### Setting the volume per atom of CdS (wurtzite) by varying the share of Cd replaced by Hg

At which share of Cd replaced by Hg does the volume per atom of CdS (wurtzite) come to 25.14 Å³, within 0.02 Å³? This question is answered here with Stillinger-Weber calculations in LAMMPS 22 Jul 2025. Only the settings 0, 33.3, 50, 83.3 and 100 % were available for the runs.

Starting at 33.3 %, the calculation returns 24.93 Å³. This value is lower than the target, and to find out which way to go a second run was made at 0 %, which gives 24.83 Å³. The previous step went the wrong way, and so the next run at 50 %, on the other side, gives 24.98 Å³. The last step went in the right direction but not far enough, so the next run was made further on at 83.3 %, which gives 25.08 Å³. Since the last change moved the value the right way but not far enough, I went further to 100 %, where the result is 25.13 Å³. This meets the target of 25.14 Å³ within the tolerance, which brought the search to an end.

All the runs discussed so far are summarised below in the sequence in which they were performed.

| share replaced (%) | volume per atom (Å³) |
|---|---|
| 33.3 | 24.93 |
| 0 | 24.83 |
| 50 | 24.98 |
| 83.3 | 25.08 |
| 100 | 25.13 |